Using PBEsol in VASP, we calculate the band gap of one candidate at a time, looking among 14 crystals of space group Pm-3m that contain bromine for one that gives 3.284 eV within 0.200 eV.

Earlier calculations give the formation energy for every candidate, as shown in the following table.

| candidate | formation energy (eV/atom) |
|---|---|
| Rb3NaBr4 | -1.7651 |
| Rb4BrCl3 | -1.9420 |
| GaBi3Br3 | -0.2659 |
| Rb4I3Br | -1.6850 |
| K4H3Br | -0.5592 |
| Li4Br3Cl | -1.7131 |
| CsLi3Br4 | -1.4308 |
| Ca3AsBr3 | -1.8890 |
| KAg3Br4 | -0.6700 |
| Rb4IBr3 | -1.7909 |
| La3GaBr3 | -1.5109 |
| K4HBr3 | -1.4043 |
| K3AgBr4 | -1.4071 |
| Ag4IBr3 | -0.3593 |

Earlier results tell us something helpful about crystals of space group Pm-3m that contain bromine: those with a higher formation energy mostly have a smaller band gap. We let this guide the search. The first candidate is Li4Br3Cl, and its band gap comes out as 5.269 eV. Too high. The next candidate should have a higher formation energy, so we take K4HBr3, at -1.4043 eV/atom, and get 3.274 eV. This lies within the tolerance, so the search ends with this crystal.